## Search over strain along [111] under uniaxial stress for a chosen uniaxial stress of Si (diamond)

This section searches for the strain along [111] under uniaxial stress at which Si (diamond) has a uniaxial stress of 2.73 GPa, within 0.20 GPa. The runs use spline MEAM in LAMMPS 22 Jul 2025. Results are available for -1.6, -0.8, +0.8 and +1.6 %, and nowhere in between.

The first run, at +0.8 %, gives 1.41 GPa.

It is known that more stretching needs more tensile stress. With the current value too low, the next setting is +1.6 %, and it gives 2.78 GPa.

This is within the tolerance, so the search ends here.